The question is which of 11 crystals of space group Cm has a band gap of 0.60 eV, within 0.10 eV. I calculate the band gap for one candidate at a time with r2SCAN in the unnamed code.

Known values of the formation energy, from earlier calculations, for each candidate:

| candidate | formation energy (eV/atom) |
|---|---|
| Hg4SeS3 | -0.2284 |
| Ga4Sb2AsP | -0.2983 |
| Cd3HgTe2SeS | -0.5367 |
| Co3Ni3Sn4Te2S2 | -0.1173 |
| SiGeSn | 0.0795 |
| Sc2TiSnO7 | -3.0938 |
| CdCu2SiTe3Se | -0.2813 |
| ZnCd2Hg2S5 | -0.6099 |
| Zn5HgSe2S4 | -0.8063 |
| Sc3AlGa2N6 | -1.3813 |
| Ti2TaCo3 | -0.0454 |

For crystals of space group Cm, earlier results show the formation energy and the band gap mostly moving in opposite directions: a higher formation energy, a smaller band gap. I choose the candidates with this in mind. I start with ZnCd2Hg2S5. Its band gap comes out as 0.86 eV. Too high. The next candidate has a higher formation energy: Cd3HgTe2SeS (-0.5367 eV/atom). The result is 0.54 eV. With this crystal the target is met, and I end the search after two runs.